The question was which of 11 crystals of space group R-3m that contain nitrogen had an elastic constant C44 of 50.2 GPa, within 7.0 GPa. It was answered by PET-OMAD-S calculations in UPET 0.3.1, one candidate after another. The table below lists the volume per atom of the candidates, taken from earlier calculations.

| candidate | volume per atom (Å³) |
|---|---|
| Hf2Ti2C3N | 10.923 |
| ScGaN2 | 10.279 |
| ZrMoN2 | 10.711 |
| Sc4AlN5 | 10.560 |
| NaTaN2 | 11.847 |
| Ti4MoN5 | 9.387 |
| VMoN2 | 9.159 |
| Ba2NCl | 27.000 |
| Ca2NCl | 18.418 |
| Hf3Si3N8 | 10.726 |
| Sr2NCl | 22.340 |

Candidates were chosen using a trend seen in earlier results for crystals of space group R-3m that contain nitrogen, where a larger volume per atom mostly came with a lower elastic constant C44.

1. First, Ti4MoN5 was calculated, giving 180.2 GPa.
2. The value exceeded the target, so the search moved to a larger volume per atom, taking Sr2NCl (22.340 Å³). It gave 28.8 GPa.
3. A straight line through the last two results put the target at a volume per atom of about 20.509 Å³. Of the crystals left, Ca2NCl came nearest (18.418 Å³), and it gave 36.9 GPa.
4. The straight line through the two latest results met the target at a volume per atom of about 11.978 Å³, and NaTaN2, at 11.847 Å³, was the nearest candidate left. It gave 50.7 GPa.

This crystal met the target of 50.2 GPa and was therefore the one sought.